### A crystal with a target work function among films that contain germanium

I wanted to find, among 14 films that contain germanium, one with a work function of 4.86 eV give or take 0.04 eV. Each candidate was calculated in turn with PBEsol in GPAW. The table below lists the mean nearest-neighbour distance of every candidate, as known from earlier calculations.

| candidate | crystal structure | film | mean nearest-neighbour distance (Å) |
|---|---|---|---|
| CdGeTe2(100) | – | 12 Å, Cd at the surface | 2.87 |
| TaNbGe4(0001) | – | 9 Å, Nb at the surface | 2.63 |
| NiRuGe2(100) | P2_1 | 14.1 Å | 2.42 |
| Si5Ge3C2(100) | Imm2 | 7.0 Å | 2.07 |
| Si2GeC(11-20) | R3m | 5.1 Å | 2.00 |
| TiNiGe2(100) | Pmn2_1 | 3.9 Å | 2.44 |
| TiSiGe(010) | P2_1/c | 4.9 Å | 2.48 |
| Fe3Ge(0001) | P6_3/mmc | 8.3 Å | 2.47 |
| Ru2SiGe(001) | P2_1 | 14.3 Å | 2.40 |
| Hf2Ge(101) | I4/mcm | 10.3 Å | 2.74 |
| MoGe2(001) | Pnma | 8.5 Å | 2.57 |
| Si4GeC(11-20) | P3m1 | 7.2 Å | 2.14 |
| NiPdGe2(010) | Pmc2_1 | 12.0 Å | 2.40 |
| Ge3Sn3Se4O8(010) | – | 7 Å, Se at the surface | 2.02 |

I chose the next candidate using a trend from earlier results: for films that contain germanium, a larger mean nearest-neighbour distance mostly means a smaller work function. For TiNiGe2(100), my first candidate, the work function is 4.53 eV. To bring the value up, Si4GeC(11-20) is chosen for its smaller mean nearest-neighbour distance (2.14 Å). Result: 4.83 eV. This is the one, and the search ends here.